Calculations with SCAN in VASP were made for one candidate after another, to find among 12 crystals that contain gallium one with a volume per atom of 25.3 Å³ within 0.6 Å³.

Each candidate was listed with its mean atomic mass, which was known beforehand.

```
candidate          mean atomic mass (u)
ScAl6GaN8 (C2/m)                   24.3
GaAlP2 (P3m1)                      39.7
AlGa3In2N6 (Cm)                    45.8
Al2GaAsP2 (I-4m2)                  43.4
AlGa2In2P5 (R3m)                   55.1
GaAlAs2 (P-4m2)                    61.6
AlGaNi2 (Heusler)                  53.5
GaInSb2N4 (Pm)                     60.5
CsGaF4 (I-4m2)                     46.4
Ga3InN4 (Pm)                       47.5
GaPb (CsCl type)                  138.5
GaAl3N4 (R-3m)                     25.8
```

Among crystals that contain gallium, a higher mean atomic mass had mostly gone with a larger volume per atom in earlier results, and the candidates were chosen accordingly. GaAlAs2 was calculated first and gave 22.8 Å³. Since the value was below the target, the search moved to a higher mean atomic mass with GaPb, at 138.5 u, which gave 25.0 Å³. With this result, the crystal that had been sought was found after two runs.